## Identifying a crystal with a specified shear modulus among crystals that contain titanium

The aim of this search is to find which of 13 crystals that contain titanium has a shear modulus of 27.57 GPa, within 4.00 GPa. The shear modulus is calculated for one candidate at a time with SevenNet-0 in SevenNet. For each candidate, the formation energy has been determined in earlier calculations. These values are as follows.

| candidate | structure | formation energy (eV/atom) |
|---|---|---|
| TiN | rock salt | -1.796 |
| ZrHf2TiN4 | R3m | -1.764 |
| TiAl8CoCu2 | P422 | -0.275 |
| HfTiC2 | R3m | -0.263 |
| TiTaAl4 | Imma | -0.409 |
| Hf2TiNbSi4 | Pm | -0.783 |
| TiAl3 | Cu3Au type | -0.470 |
| TiNb2Al5Co4 | Pm | -0.388 |
| MgTiO3 | R32 | -2.955 |
| TiMoCN | Cm | -0.553 |
| TiTaPb2O6 | P4/mmm | -2.243 |
| ZrHfTiMoSi8 | P2 | -0.563 |
| ZrHfTiSiO8 | P2 | -3.072 |

The choice among the candidates draws on earlier results for crystals that contain titanium, in which those with a higher formation energy mostly have a lower shear modulus.

1. The search started from Hf2TiNbSi4, for which the calculated shear modulus is 61.93 GPa.
2. Because the result is too high, a candidate with a higher formation energy followed, namely TiAl8CoCu2 with -0.275 eV/atom. The calculated value is 12.31 GPa.
3. The last two results, taken on a straight line, point to a formation energy of approximately -0.431 eV/atom. This is best matched among the remaining crystals by TiTaAl4, with -0.409 eV/atom. The result was 24.98 GPa.

This crystal is therefore the one sought, and the search is concluded after three runs.